Finding the share of Mg replaced by Cd that gives KMgF3 (cubic perovskite) a chosen band gap

We want to find the share of Mg replaced by Cd at which the band gap of KMgF3 (cubic perovskite) comes to 7.28 eV, to within 0.20 eV, and use PBEsol calculations in SIESTA for this purpose. The crystal structures used here had been relaxed beforehand with r2SCAN. Runs exist for 0, 33.3, 66.7 and 100 % and for no other settings, so the question has to be answered on this grid.

We start at 33.3 % and obtain 5.39 eV. This value lies below the target. One run alone does not tell us in which direction to go, so we try 100 % next and obtain 3.01 eV. We moved away from the target, so we turn round and try 0 %, on the other side, which gives 7.19 eV. Since this lies within the tolerance, no further runs are needed. In total the search took three runs.

The runs described above are listed in the next table in the order in which they were made.

| share replaced (%) | band gap (eV) |
|---|---|
| 33.3 | 5.39 |
| 100 | 3.01 |
| 0 | 7.19 |